The task: among 10 crystals that contain tantalum, find one whose Young's modulus is 111 GPa, within 6 GPa. We run SevenNet-0 in SevenNet 0.13.0 for one crystal at a time. Here is the volume per atom of each candidate, as found in earlier calculations.

```
candidate             volume per atom (Å³)
Ta3Au (Pm-3n)                        18.07
LaScTa2O8 (Cm)                       13.88
ScTaPb2O6 (Amm2)                     14.25
Ta2NbVO8 (C222)                      13.29
ZrTiTaNiSi4 (Pm)                     15.74
Ti2TaNbCo12 (I4/mmm)                 11.85
NaLi3Ta4O12 (R32)                    11.25
Ta3Nb2N5 (P-6m2)                     11.01
YTaPt2 (Amm2)                        19.29
KLiTa2O6 (Cmmm)                      12.70
```

Earlier results for crystals that contain tantalum link the two properties the opposite way: a larger volume per atom mostly comes with a lower Young's modulus. This holds for crystals that contain tantalum, and we use it to guide the choice. We begin with LaScTa2O8 and get 122 GPa. Too high. The next candidate should have a larger volume per atom. We choose ScTaPb2O6, whose volume per atom is 14.25 Å³, and get 110 GPa. So the search ends here, after two runs. This is the crystal we wanted.